Which biaxial strain in the (0001) plane gives Al2O3 (R-3c) a volume per atom of 8.63 Å³, within 0.02 Å³? This is determined with PBE in Quantum ESPRESSO. No settings other than -3.6, -2.4, -1.2 and 0 % are available for runs.

At -3.6 % the result is 8.33 Å³. The current value is too low. It is known that stretching a crystal usually gives it more volume. The next setting is therefore -2.4 %, giving 8.48 Å³. A straight line through the last two runs reaches the target at about -1.2 %. The nearest available setting, -1.2 %, gives 8.64 Å³. This meets the target within the tolerance. The search ends after three runs.